**Matching a set volume per atom across crystals of space group C2**

Candidates are calculated one after another until one has a volume per atom of 26.5 Å³, within 0.5 Å³. The pool holds 13 crystals of space group C2. The method is PBE+D3 in CP2K 2026.2. For each candidate, the mean atomic mass is known in advance:

```
candidate   mean atomic mass (u)
Zn6TeSe3S2                 68.41
Ag2P2Te5S                  94.77
Si3GeO8                    23.74
Cu2IN                      67.00
SiS2                       30.74
SnSiO4                     35.13
Hg3TeS2                   132.25
GeSnO4                     42.56
Bi4S3O3                    98.01
Cu2BrN                     55.25
Si3SnO8                    27.58
Zn6Te2Se3S                 76.37
P4S3O3                     26.81
```

Earlier results for crystals of space group C2 show a trend. Those with a higher mean atomic mass mostly have a larger volume per atom. This guides the choice of candidate.

The first candidate is Cu2BrN. Its volume per atom comes out as 17.6 Å³.

The target is higher. Hence Bi4S3O3 is tried, whose mean atomic mass is higher at 98.01 u. Its value is 21.2 Å³.

A result that is too low calls for a higher mean atomic mass. The candidate Hg3TeS2 has 132.25 u. It yields 26.8 Å³.

This result meets the target of 26.5 Å³. The search ends with this crystal.